Here is a search problem. For AlInAs2 (P-4m2), at which biaxial strain in the (001) plane does the mean nearest-neighbour distance come to 2.519 Å within 0.001 Å? The runs use PBEsol in GPAW 26.7.0. The available settings are limited to -1, 0, +1 and +2 %.

The first run, at 0 %, gives 2.511 Å.

The value so far is too low. Since stretching a crystal usually moves its atoms apart, the next setting should be +1 %. It gives 2.519 Å.

We are within the tolerance now, and the search stops.